This search looked for a crystal among 9 crystals of four elements whose formation energy was −0.4207 eV/atom to within 0.1000 eV/atom. Each candidate was calculated separately with SevenNet-0 in SevenNet.

Earlier calculations had already given mean nearest-neighbour distance for every candidate. These values are listed below.

```
candidate            mean nearest-neighbour distance (Å)
CdHgSeS (R3m)                                      2.622
CoNiCu4Ag2 (P4/nmm)                                2.610
Ba3Ti2TaO9 (P4/mmm)                                2.172
NaLiSc2F8 (P2/m)                                   2.126
MnZnAl9W (P-6m2)                                   2.621
KInCu2O4 (Amm2)                                    1.999
FeCoNiPt (Pmmm)                                    2.557
Al3GaIn6P10 (C2)                                   2.481
Sc2HfPbO6 (P4/mmm)                                 2.151
```

In earlier results for crystals of four elements, a higher formation energy was mostly found where the mean nearest-neighbour distance was larger. This trend guided the search.

FeCoNiPt was calculated first and gave −0.0589 eV/atom.

To bring the value down toward the target, Ba3Ti2TaO9 was taken next for its smaller mean nearest-neighbour distance of 2.172 Å. The result was −3.0900 eV/atom.

The last two results, joined by a straight line, suggested a mean nearest-neighbour distance of about 2.511 Å. The next run was therefore for Al3GaIn6P10, at 2.481 Å, and gave −0.3516 eV/atom.

With a result within the tolerance around the target of −0.4207 eV/atom, this crystal was taken as the match after three runs.